# Screening crystals that contain gallium for a chosen minimum direct gap

Here 12 crystals that contain gallium are screened for a minimum direct gap of 1.506 eV, with a tolerance of 0.070 eV, by calculating one candidate after the other with rSCAN in GPAW. These calculations start from structures that had already been relaxed with r2SCAN.

Below are the candidates together with their mean atomic mass, which is known already.

| candidate | structure | mean atomic mass (u) |
|---|---|---|
| GaCuO2 | P6_3/mmc | 41.3 |
| GaIn5As3P3 | P3m1 | 80.1 |
| GaInSe2 | I222 | 85.6 |
| SrGaSiH | P3m1 | 46.6 |
| Ga2CdSe4 | I-4 | 81.1 |
| Al5GaAs3P3 | P3m1 | 43.5 |
| Al2GaAsP2 | P3m1 | 43.4 |
| Sc5GaN6 | P-6m2 | 31.5 |
| GaIn2As2P | I-4m2 | 80.0 |
| GaAlSb2 | Pmc2_1 | 85.1 |
| GaAgTe2 | I-42d | 108.2 |
| Ga5As2P3 | C2 | 59.1 |

The choice of candidates is guided by earlier results for crystals that contain gallium, in which a higher mean atomic mass has mostly gone together with a smaller minimum direct gap. For the first candidate, GaIn2As2P, the calculated minimum direct gap is 0.481 eV. The result is too low, so a crystal whose mean atomic mass is lower comes next. That is SrGaSiH (46.6 u), which gives 1.473 eV. Since this meets the target value 1.506 eV, the search is finished.